### Screening crystals that contain tin by mean nearest-neighbour distance

Which of 8 crystals that contain tin has a mean nearest-neighbour distance of 2.9628 Å, within 0.0300 Å? The mean nearest-neighbour distance is calculated with PET-OMAD-S in UPET 0.3.1, one candidate at a time.

Known in advance is the mean atomic mass of each candidate, as listed here:

| candidate | structure | mean atomic mass (u) |
|---|---|---|
| Y2GaSn2Sb | Amm2 | 101.1 |
| K2GeSnCl6 | Pm | 48.2 |
| Na6ZnSn2 | C2/m | 49.0 |
| SiSnS3 | R3c | 48.6 |
| ZrHf2Si2SnO12 | C2 | 45.3 |
| RbSnI3 | cubic perovskite | 117.0 |
| Ge2SnC | P-6m2 | 69.0 |
| NiAg2Sn | P4/nmm | 98.3 |

For crystals that contain tin, the mean atomic mass and the mean nearest-neighbour distance mostly rise together in earlier results, with a higher mean atomic mass going with a larger mean nearest-neighbour distance. The choice below follows this.

We start with RbSnI3. Its mean nearest-neighbour distance comes out as 3.3076 Å. Too high. A lower mean atomic mass is needed, so NiAg2Sn (98.3 u) is next, giving 2.7010 Å. The last two results, joined by a straight line, point to a mean atomic mass of about 106.4 u. Of those left, Y2GaSn2Sb with 101.1 u is nearest. It yields 2.9892 Å. That is within the tolerance, so this crystal is the answer, found after three runs.